The volume per atom of Al2GaIn2Sb5 (R3m) as a function of strain along [1-100] under uniaxial stress

We want to find the strain along [1-100] under uniaxial stress at which Al2GaIn2Sb5 (R3m) has a volume per atom of 32.79 Å³, to within 0.01 Å³. The calculations use PBE in VASP. Keep in mind that the runs are limited to -0.5, 0, +0.5 and +1 %.

A first run at 0 % comes out at 32.63 Å³. So far the result is too low. We know that stretching a crystal usually gives it more volume. That points us to +1 %, and this run gives 32.79 Å³. This lands close enough to 32.79 Å³, and we stop.